Calculations with PBEsol in VASP are used to determine the biaxial strain in the (110) plane at which TiRu (CsCl type) attains a Drude plasma energy of 4.73 eV, to within 0.01 eV. Runs are possible at no settings other than 0, +1, +2 and +3 %, so the question can be answered only to within the spacing of this set.

At 0 %, the starting point, the result is 5.01 eV. The search began at an end of the available settings, where the result proved too high. With every remaining option on the opposite side, the natural next step was +1 %, and it produced 4.90 eV. The last two runs, joined by a straight line, suggest that the target is reached at about +2.5 %. We therefore take +3 %, the nearest setting, and obtain 4.72 eV. This meets the target 4.73 eV within the tolerance, which concludes the search after three runs.

Taken together, the runs form the sequence set out in the following table.

| strain (%) | Drude plasma energy (eV) |
|---|---|
| 0 | 5.01 |
| 1 | 4.90 |
| 3 | 4.72 |